**Selection among crystals of space group P-3m1 that contain oxygen by band gap**

Objective: identify which of 10 crystals of space group P-3m1 that contain oxygen has a band gap of 2.76 eV, within 0.10 eV. The band gap is calculated with PBE in SIESTA, one candidate at a time.

Formation energy for each candidate, from earlier calculations:

| candidate | formation energy (eV/atom) |
|---|---|
| SrNbAl2O6 | −2.7542 |
| SrZrAl2O6 | −3.0745 |
| HfAl2PbO6 | −2.6097 |
| Cu2GePbO4 | −0.6816 |
| CsAu3O2 | −0.3974 |
| Zr2HfO6 | −3.4551 |
| Ba2SrZr3O9 | −3.4729 |
| K3NaCr2O8 | −2.1957 |
| SrTiAl2O6 | −2.9131 |
| SrHfAl2O6 | −3.0917 |

For crystals of space group P-3m1 that contain oxygen, earlier results show that those with a higher formation energy mostly have a smaller band gap. The next candidate is chosen on this basis. The search starts with Cu2GePbO4, which gives 0.00 eV. To raise the value, a crystal with a lower formation energy is taken: SrZrAl2O6, at −3.0745 eV/atom. Its result is 2.22 eV. The result is below the target, so the next candidate has a lower formation energy: Ba2SrZr3O9, at −3.4729 eV/atom. It gives 3.10 eV. By a linear estimate from the last two results, the target lies at a formation energy near −3.3190 eV/atom. Zr2HfO6, at −3.4551 eV/atom, is the closest remaining candidate and gives 3.33 eV. The result for Zr2HfO6 moved away from the target, contrary to the rule of thumb. The formation energy is therefore not the only factor. The search continues. To bring the value down, a crystal with a higher formation energy is taken: SrHfAl2O6, at −3.0917 eV/atom. Its result is 2.69 eV. This crystal meets the target of 2.76 eV within tolerance. The search ends after five runs.